# Tuning of HfTaC2 (P4/mmm) toward a target lattice parameter c by means of the pressure

The aim is to identify the pressure for which the lattice parameter c of HfTaC2 (P4/mmm) equals 4.469 Å to within 0.005 Å. This is addressed by calculations with UPET at the PET-OMAD-S level. The settings accessible to the calculations are restricted to 0, 5, 10, 15 and 20 GPa.

A first run at 5 GPa gives 4.477 Å.

It is known that pressure usually shortens the lattice parameters. With the value so far too high, 10 GPa was therefore calculated next, giving 4.453 Å. The results for 5 GPa and 10 GPa, two adjacent settings, lie on either side of 4.469 Å, and both lie outside the tolerance. 5 GPa gives the closest value, 4.477 Å. A linear estimate between the two results places the target at about 6.7 GPa.